We want the biaxial strain in the (0001) plane at which Ti2AlN (P6_3/mmc) has a mean nearest-neighbour distance of 2.261 Å, to within 0.002 Å, and we find it with PET-OMAD-S calculations in UPET. The choice is limited to the settings that can actually be calculated, namely -2.4, -1.2, 0, +1.2 and +2.4 %.

A first calculation at +2.4 % yields 2.267 Å. The value so far is too high. Since stretching a crystal usually moves its atoms apart, the next setting to try is 0 %, which gives 2.249 Å.

A linear estimate from the last two runs points to about +1.6 %. The nearest setting we can use is +1.2 %, and it gives 2.258 Å. No setting hits the target. The target of 2.261 Å lies between the results for +1.2 % and +2.4 %, two neighbouring settings, yet neither comes within the tolerance. The closest is +1.2 %, at 2.258 Å. A straight line between the two results would reach the target at about +1.6 %.